At which biaxial strain in the (0001) plane does the in-plane stress of AlN (wurtzite) come to -7.659 GPa, within 0.700 GPa? The question was answered with PBE calculations carried out in VASP. Runs are available at -1.5, -0.75, +0.75 and +1.5 % and at no other settings, which means the setting in question can only be one of these.

The first run, at +0.75 %, gives 3.267 GPa. It is known that more stretching needs more tensile stress. With the current value too high, this pointed the search toward -0.75 %, and the run there gave -3.476 GPa. A linear estimate from the last two results places the target near -1.68 %. The closest setting available is -1.5 %, where the value is -7.170 GPa. This satisfies the tolerance, and the search is complete.